# Finding the biaxial strain in the (0001) plane that gives YAgSn (P6_3mc) a chosen volume per atom

The volume per atom of YAgSn (P6_3mc) is to reach 24.33 Å³ within 0.08 Å³. The biaxial strain in the (0001) plane needed is found by calculations with r2SCAN in GPAW. Runs are possible only at 0, +1.2, +2.4 and +3.6 %.

First run at 0 % gives 23.76 Å³. It is known that stretching a crystal usually gives it more volume. With the value too low, this favours +1.2 %, which gives 24.15 Å³. Correct direction but too small a step. Run at +2.4 % gives 24.55 Å³. Between +1.2 % and +2.4 % the result passes 24.33 Å³, but neither setting is close enough. Best available: +1.2 %, 24.15 Å³. Estimated crossing by linear interpolation: about +1.7 %.